The task is to find, among 17 crystals that contain phosphorus, one with a volume per atom of 14.13 Å³, within 0.40 Å³. Candidates are calculated one by one with MACE-MPA-0 in MACE.

Each candidate's mean atomic mass is already available. The table shows it:

```
candidate,structure,mean atomic mass (u)
Al4As3P,R3m,45
In3AsPN,P3m1,77
In3Sb2P,Imm2,103
In6Sb3As2P,Cm,103
Al6InSb5P2,R3m,68
Ga6AsP5,Cm,54
SnP2,Pa-3,60
AlB2P3,I-4m2,24
SrCu2P2,I4/mmm,55
GaB3Sb3P,R3m,62
In6PN5,P31m,66
AlGa3SbP3,P3m1,56
In5AsP3N,R3m,76
Ga4Sb3P,Amm2,84
Al3InSbAs2P,Pmm2,62
AlIn2AsP2,Cm,66
GaAlP2,Pmc2_1,40
```

Earlier work on crystals that contain phosphorus links mean atomic mass to volume per atom. A higher mean atomic mass mostly comes with a larger volume per atom. The choice of candidates follows this. The search begins with In3AsPN. The result is 23.62 Å³. The result is above the target, so we pick a crystal with a lower mean atomic mass. This is GaAlP2, with 40 u. It yields 20.93 Å³. Above target. We move to a lower mean atomic mass and calculate AlB2P3, at 24 u. This gives 14.13 Å³. The result matches the target within the tolerance. The search ends with this crystal after three runs.